At what biaxial strain in the (0001) plane does the density of AlBSb2 (R3m) come to 4.756 g/cm³, within a tolerance of 0.008 g/cm³? Calculations with PBE in the unnamed plane-wave code are used to find out. Calculations for this entry are available only at -1, -0.5, 0, +0.5 and +1 %.

The search begins at 0 %, where the result is 4.838 g/cm³.
So far the result is too high. It is known that stretching a crystal usually lowers its density, so +1 % is the natural next step, and it gives 4.761 g/cm³.
The value is close enough to the target of 4.756 g/cm³, which ends the search after two runs.